Finding a crystal with a chosen Young's modulus among crystals of space group P2

Our search covers 10 crystals of space group P2. The target is a Young's modulus of 99 GPa with a tolerance of 10 GPa. Each step is one calculation with PET-MAD-S 1.6 in UPET.

Before we begin, it helps to see what is known. Earlier calculations give the following volumes per atom for the candidates.

| candidate | volume per atom (Å³) |
|---|---|
| ZrWGe4 | 16.410 |
| NbVMoSi6 | 13.373 |
| AuPdSn6Bi2 | 26.101 |
| TiTaVSi6 | 13.514 |
| Si4GeSn3 | 25.567 |
| TiTaMoSi6 | 13.725 |
| ZrTiTa4Si12 | 14.517 |
| TaNbSi4 | 14.357 |
| TiVMoSi6 | 13.100 |
| TaSi2Ge2PbC2 | 18.081 |

Among crystals of space group P2, a larger volume per atom has mostly gone with a lower Young's modulus in earlier results. This helps us decide which candidate to try.

Our first calculation is for TiVMoSi6. The Young's modulus is 345 GPa. Too high. To bring the value down, we move to a larger volume per atom. The next candidate is Si4GeSn3 with 25.567 Å³, and it gives 88 GPa. The result falls short of the target. So we look for a smaller volume per atom and take TaSi2Ge2PbC2, with 18.081 Å³. Its result is 102 GPa. The result lies within the tolerance, so we have found the crystal we wanted after three runs.